Finding the strain along [010] under uniaxial stress at which Cr3Se4 (C2/m) attains a chosen density

Using MACE-MPA-0 in MACE, I searched for the strain along [010] under uniaxial stress at which the calculated density of Cr3Se4 (C2/m) equals 5.565 g/cm³ to within 0.005 g/cm³. Calculations can be carried out only at the following settings: -2, -1, 0, +1 and +2 %.

The first run, at 0 %, gave 5.542 g/cm³. Given that stretching a crystal usually lowers its density, and that the value so far was too low, the appropriate next setting was -1 %. At this setting I found 5.566 g/cm³. The result agrees with the target within the tolerance, and the search was complete after two runs. Between the computed settings, 5.565 g/cm³ would be reached exactly at approximately -0.96 %.